# Screening of crystals of space group P-43m for a specified band gap

Which of 9 crystals of space group P-43m comes to a band gap of 0.8 eV, within 0.2 eV, was determined through successive HSE06 calculations in VASP, one candidate per run. All calculations start from geometries that had been relaxed with r2SCAN. The following table lists the candidates with their previously known mean atomic masses.

```
candidate,mean atomic mass (u)
Hf3TiO8,59
Mg3ZnO4,25
MgCd7Si4,77
Ge3P4,49
CdHg3Te4,153
In4AsP3,78
In4SbP3,84
MgBe3Te4,70
In4BiP3,95
```

The choice was guided by earlier results for crystals of space group P-43m, in which a higher mean atomic mass usually accompanied a smaller band gap.

The search begins with In4BiP3, which gives 0.2 eV. This is too low, so a crystal with a lower mean atomic mass is taken next: In4SbP3, with a mean atomic mass of 84 u. It gives 0.7 eV. Its result meets the target of 0.8 eV within the tolerance, which identifies it as the crystal sought.